### Selection by band gap within a set of crystals of space group Cm

Among 12 crystals of space group Cm, which one has a band gap of 0.40 eV? The tolerance is 0.10 eV. Candidates are calculated one after another with revPBE in SIESTA.

The known mean atomic mass of each candidate is given in the following table.

```
candidate     mean atomic mass (u)
MgZnSi2O6                    24.18
AlGa5Bi6                    135.79
Mg2Hg2TeSe3                 101.79
Al4TeSe2S                    53.19
Lu2TaAsO8                    61.15
ScAlGaInO6                   35.25
Mg3Cd2Te3Se2                 83.85
Zn3Cd2Te3Se2                 96.17
InPN2O                       37.96
GaPN2O                       28.94
ScTa2GaO8                    50.38
WMo7N8                       60.47
```

For crystals of space group Cm, earlier results link the mean atomic mass and the band gap. Where the mean atomic mass is higher, the band gap is mostly smaller. This guides the selection.

First, Lu2TaAsO8 is calculated. The result is 2.22 eV. The target is lower than this result. A candidate with a higher mean atomic mass is therefore chosen. Mg2Hg2TeSe3, at 101.79 u, gives 0.46 eV. This crystal fulfils the target of 0.40 eV. The search is complete.